One candidate at a time, LAK calculations in VASP give the density of states near the Fermi level of 10 crystals of space group Immm that contain carbon, with the aim of reaching 0.371 states/eV per atom within 0.010 states/eV per atom. The crystal structures had been relaxed with PBEsol before these calculations.

The mean atomic mass of each candidate is already known and is listed below.

```
candidate  mean atomic mass (u)
ZrHf2C3                      81
Sc3NiC4                      30
Zr2Nb3CN4                    53
Nb3V2CN4                     45
Hf2TaC3                      96
Hf2Nb3CN4                    70
Hf2TiC3                      73
Ta3NiC4                      81
Ti2Nb3CN4                    44
TaNb2CN2                     68
```

Since earlier results for crystals of space group Immm that contain carbon show that those with a higher mean atomic mass mostly have a lower density of states near the Fermi level, the mean atomic mass of each candidate offered a guide to where its density of states near the Fermi level would lie.

The search starts with TaNb2CN2, which gives a density of states near the Fermi level of 0.413 states/eV per atom. This is too high, so a crystal with a higher mean atomic mass is next: Hf2TiC3, whose mean atomic mass is 73 u. It gives 0.114 states/eV per atom. A straight line through the last two results puts the target at a mean atomic mass of about 69 u. Of the candidates left, Hf2Nb3CN4 comes nearest (70 u), and it gives 0.379 states/eV per atom. The crystal therefore meets the condition, and no further candidates need to be checked.